The aim is the strain along [1-100] under uniaxial stress at which the band gap of W2TeS3 (P3m1) comes to 0.565 eV, within 0.020 eV. The runs use PBE+D3(BJ) in VASP. Only the settings -3.6, -2.4, -1.2 and 0 % can be computed.

At 0 %, the first run yields 0.516 eV. Starting from an end of the range gave a value that was too low. All remaining settings lie on one side, and -2.4 % is next. The result is 0.625 eV.

Drawing a straight line through the last two points puts the target near -1.1 %. At -1.2 %, the nearest available setting, the value is 0.616 eV. The search ends without a match. The neighbouring settings -1.2 % and 0 % give results on either side of 0.565 eV, both outside the tolerance. 0 % comes closest, with 0.516 eV. Linear interpolation puts the target at about -0.6 %.

The complete list of runs, in the sequence they were carried out, is given here.

| strain (%) | band gap (eV) |
|---|---|
| 0 | 0.516 |
| -2.4 | 0.625 |
| -1.2 | 0.616 |